Dependence of the volume per atom of NiPdGe2 (Pmn2_1) on biaxial strain in the (001) plane

Calculations with PBEsol in Quantum ESPRESSO are used to identify the biaxial strain in the (001) plane that brings the volume per atom of NiPdGe2 (Pmn2_1) to 14.76 Å³, within 0.02 Å³. Calculations can be performed only at the following settings: 0, +0.75, +1.5 and +2.25 %.

An initial calculation at 0 % yields 14.54 Å³.
It is known that stretching a crystal usually gives it more volume. As the value at this stage is too low, the search proceeds to +0.75 %, which gives 14.63 Å³.
A straight line fitted to the last two values meets the target at approximately +1.83 %. The run at +1.5 %, the setting closest to this estimate, returns 14.71 Å³.
A linear estimate based on the last two results places the target near +1.97 %. The run is therefore made at +2.25 %, the closest available setting, and yields 14.79 Å³.
Between the neighbouring settings +1.5 % and +2.25 % the computed value passes through the target of 14.76 Å³, but neither calculation comes within the tolerance. The best available result is that of +2.25 %, at 14.79 Å³, while a linear estimate between the two places the target near +1.97 %.